**A wanted basal-plane thermal expansion coefficient at 300 K among crystals that contain sodium**

Task: among 8 crystals that contain sodium, find one with a basal-plane thermal expansion coefficient at 300 K of 10.14 ×10⁻⁶/K, within 0.40 ×10⁻⁶/K. The basal-plane thermal expansion coefficient at 300 K is calculated one candidate at a time with PBEsol in VASP.

For each candidate, earlier calculations have already given the bulk modulus:

| candidate | structure | bulk modulus (GPa) |
|---|---|---|
| NaSnP | P6_3mc | 33.87 |
| NaScO2 | R-3m | 110.86 |
| NaNbSe2 | P6_3/mmc | 68.01 |
| NaScS2 | R-3m | 56.04 |
| NaZnAs | P4/nmm | 42.69 |
| NaLaO2 | R-3m | 69.48 |
| NaYO2 | R-3m | 88.33 |
| NaMgAs | P4/nmm | 35.39 |

The choice rests on earlier results for crystals that contain sodium. There, the basal-plane thermal expansion coefficient at 300 K is mostly smaller where the bulk modulus is higher.

1. The first candidate is NaMgAs. Its basal-plane thermal expansion coefficient at 300 K comes out as 27.08 ×10⁻⁶/K.
2. To bring the value down, the next candidate has a higher bulk modulus: NaScO2 (110.86 GPa). It returns 10.34 ×10⁻⁶/K.

With this result, the crystal sought is identified.